At which pressure does the mean nearest-neighbour distance of Mo2P3F3 (Cmmm) reach 2.128 Å, within 0.002 Å? This is determined by calculations with PET-MAD-S 1.6 in UPET. No settings other than 0, 1.5, 3 and 6 GPa were considered in the calculations.

At 0 GPa, the first run yields 2.144 Å. The next run used 3 GPa, which gave 2.124 Å. This setting was chosen on the side indicated by physics, since pressure usually brings the atoms closer together and the preceding value was too high. With the target between the values at 0 GPa and 3 GPa, 1.5 GPa is chosen next, giving 2.134 Å. The closest result, 2.124 Å, was obtained with 3 GPa, but it lies outside the tolerance, as does the result for the other neighbouring setting. Of the two settings, 1.5 GPa and 3 GPa, neither reaches 2.128 Å, which lies between their results. Linear interpolation gives about 2.4 GPa.